The task is to pick out, from 16 films with (11-20) faces, a crystal whose electron affinity is 3.876 eV within 0.050 eV. Candidates are run one after another with HSE03 in VASP. Before these runs the structures were relaxed with a different method, PBEsol. Band gap for each candidate, from earlier calculations:

\begin{tabular}{lrrr}
\hline
candidate & crystal structure & film & band gap (eV) \\
\hline
NaCrS2(11-20) & P-3m1 & 7.0 Å & 1.24 \\
GaIn2AsP2(11-20) & P3m1 & 8.2 Å & 1.67 \\
TiTl2F6(11-20) & P-3m1 & 11.8 Å & 4.71 \\
ScAlTeC(11-20) & R3m & 15.2 Å & 0.94 \\
Si2Ge(11-20) & P3m1 & 7.8 Å, H-capped & 1.69 \\
Ag6TeO6(11-20) & R-3 & 5.1 Å & 0.79 \\
LiScS2(11-20) & P-6m2 & 17.4 Å & 2.02 \\
ZnHgSe2(11-20) & P3m1 & 8.3 Å & 1.93 \\
Al4InP5(11-20) & R3m & 7.8 Å & 1.87 \\
LiAlS2(11-20) & P3m1 & 9.4 Å & 3.07 \\
GeSnTeSe(11-20) & R3m & 6.3 Å & 0.55 \\
Be3Si3SbP5(11-20) & – & 11 Å, Sb at the surface & 0.63 \\
Pb5TeSe2S2(11-20) & R-3m & 8.6 Å & 1.48 \\
BeSiP2(11-20) & – & 11 Å, P at the surface & 0.61 \\
Zn2TeS(11-20) & P3m1 & 8.1 Å & 2.76 \\
Al4GaP5(11-20) & R3m & 7.7 Å & 1.85 \\
\hline
\end{tabular}

In earlier results for films with (11-20) faces, a smaller electron affinity was mostly found together with a larger band gap. This steers the choice. First candidate: Be3Si3SbP5(11-20), electron affinity 4.618 eV. Since the last result is too high, tried LiScS2(11-20) (a larger band gap, 2.02 eV) and got 3.433 eV. The last two results, joined by a straight line, meet the target at a band gap of about 1.50 eV. Of the remaining crystals, Pb5TeSe2S2(11-20) (1.48 eV) is closest. It gives 3.440 eV. Going to a smaller band gap because the value is too low: ScAlTeC(11-20), band gap 0.94 eV, result 3.849 eV. Match found: this is the crystal that was looked for. Search closed.